## Volume per atom of ScNbFe4 (P-6m2) as a function of pressure

Sought here is the pressure at which ScNbFe4 (P-6m2) attains a volume per atom of 13.39 Å³, within 0.03 Å³, as calculated with PBE in VASP 6.6.1. Runs are restricted to 0, 2.5, 5 and 7.5 GPa, and no intermediate settings can be computed.

The first run, at 7.5 GPa, gives 12.99 Å³.

So far the value is too low. Since pressure lowers the volume per atom, the next setting lies on the side that corrects this, and 2.5 GPa gives 13.38 Å³. That is close enough to 13.39 Å³, so the search stops after two runs.